How to set the biaxial strain in the (110) plane so that BaTe (rock salt) reaches a chosen lattice thermal conductivity at 300 K

The question is at which biaxial strain in the (110) plane the lattice thermal conductivity at 300 K of BaTe (rock salt) reaches 4.5 W/(m K), within 0.2 W/(m K). I answered it with PET-OMat-S calculations in UPET 0.3.1. The settings available are -1.5, 0, +1.5 and +3 %. No other values can be run.

The run at 0 % is the starting point, and it yields 6.2 W/(m K). Too high, but a single run doesn't show the trend. A second run at +3 % gives 3.9 W/(m K). Between 0 % and +3 % the value crosses the target, so +1.5 % is next. It comes out at 5.0 W/(m K). This is a case where the available settings are simply too coarse. The results for the neighbours +1.5 % and +3 % bracket 4.5 W/(m K), but neither is within tolerance. The nearest is +1.5 %, at 5.0 W/(m K). A straight-line interpolation between the two suggests about +2.2 %.